**Matching a target ionisation energy within a set of films that contain tellurium**

The question is which of 11 films that contain tellurium has an ionisation energy of 5.293 eV, within 0.030 eV. The ionisation energy is calculated for one candidate at a time with rSCAN in VASP. For the structures themselves, a relaxation with r2SCAN was done first, and these calculations start from it. From earlier calculations, the band gap of each candidate is already known:

<table>
<tr><th>candidate</th><th>crystal structure</th><th>film</th><th>band gap (eV)</th></tr>
<tr><td>SnPb4TeS4(11-20)</td><td>R3m</td><td>4.2 Å</td><td>1.547</td></tr>
<tr><td>Sc2Ge2Te4Se(010)</td><td>Cm</td><td>11.5 Å</td><td>1.322</td></tr>
<tr><td>Sc2GeTe4(100)</td><td>I-4m2</td><td>5.8 Å</td><td>0.935</td></tr>
<tr><td>ZnHg2Te3(010)</td><td>Imm2</td><td>20.6 Å</td><td>0.650</td></tr>
<tr><td>Zn3TeSeS(100)</td><td>Imm2</td><td>8.1 Å</td><td>1.976</td></tr>
<tr><td>YTeCl(11-20)</td><td>P6_3mc</td><td>8.5 Å</td><td>2.125</td></tr>
<tr><td>Mg5Te3Se2(100)</td><td>C2/m</td><td>18.3 Å</td><td>1.619</td></tr>
<tr><td>SnPb4Te5(11-20)</td><td>R-3m</td><td>9.1 Å</td><td>0.996</td></tr>
<tr><td>HgCdTe2(11-20)</td><td>P3m1</td><td>11.5 Å</td><td>1.211</td></tr>
<tr><td>Pb4Te3S(100)</td><td>C2/m</td><td>21.8 Å</td><td>1.036</td></tr>
<tr><td>BeCd4Te3Se2(010)</td><td>Cm</td><td>8.7 Å</td><td>1.972</td></tr>
</table>

To choose the next candidate, it helps that for films that contain tellurium a larger band gap has mostly gone with a higher ionisation energy in earlier results. The first candidate, BeCd4Te3Se2(010), gives 5.830 eV. That is too high, so the next candidate should have a smaller band gap: HgCdTe2(11-20), with 1.211 eV. It gives 5.430 eV. A linear estimate based on the last two results points to a band gap of around 0.950 eV. I took Sc2GeTe4(100), whose band gap of 0.935 eV is closest, and got 5.138 eV. Drawing a straight line through the last two points, the target corresponds to a band gap near 1.082 eV. The nearest remaining crystal is Pb4Te3S(100) (1.036 eV), which gives 5.311 eV. That is within tolerance, so this crystal is the answer to the search.